The biaxial strain in the (001) plane at which the mean nearest-neighbour distance of Hf2SiSnO8 (I-4m2) attains 1.8419 Å, within 0.0020 Å, was located by means of PBE calculations in VASP 6.6.1. Runs are available at -3, -1.5, 0, +1.5 and +3 % and at no other settings.

The search started at 0 %, where the value obtained was 1.8519 Å.

The next setting, -3 %, was selected on physical grounds: the value so far was too high, and stretching a crystal usually moves its atoms apart. This run gave 1.8328 Å.

A linear estimate based on the last two runs places the target near -1.6 %. We therefore calculated at -1.5 %, the closest available setting, and obtained 1.8423 Å.

The result is within the tolerance, and no further runs were needed. In total the search took three runs.